Picking a crystal by its density: a look at crystals of space group P6_3/mmc

We are looking for a crystal with a density of 3.9 g/cm³, within 0.2 g/cm³, among 12 crystals of space group P6_3/mmc. The density of each candidate is calculated with PET-OMAD-S in UPET, one by one. What we already know is the mean atomic mass of each crystal:

\begin{tabular}{lr}
\hline
candidate & mean atomic mass (u) \\
\hline
LiGaC & 29.56 \\
Zr3Hf & 113.04 \\
BaPtAs & 135.78 \\
Al3Cu & 36.12 \\
MgGaAu2 & 121.99 \\
ZrPbSe3 & 107.07 \\
CsCdBr3 & 97.01 \\
NbPbS2 & 91.06 \\
Rb3As & 82.83 \\
Ti3Ga & 53.33 \\
NbMoN2 & 54.22 \\
LiAlO2 & 16.48 \\
\hline
\end{tabular}

Previous results give us a rule of thumb for crystals of space group P6_3/mmc. When their mean atomic mass is higher, their density is mostly higher too, and this guides the choice.

We start with MgGaAu2, which comes out at 11.4 g/cm³. That is too high, so the next pick has a lower mean atomic mass: LiGaC, at 29.56 u. It gives 4.0 g/cm³. That settles it: this crystal is the one we were after.